The question is this. At what pressure does the band gap of Y2Al5BN8 (P3m1) reach 1.846 eV, within 0.007 eV? We answer it with SCAN calculations in VASP. Structural relaxation was done first, with PBE, not with the method used for the values here. Only a fixed set of settings is allowed: 0, 3, 6 and 9 GPa.

At 0 GPa, the starting point, the value is 1.802 eV. Starting at an extreme setting gave a value that was too low. Only one direction is now open. The next run uses 6 GPa and returns 1.892 eV. On a straight line through the last two results, the target lies at about 2.9 GPa. At 3 GPa, the nearest available setting, we get 1.850 eV. The target is met, so the search finishes.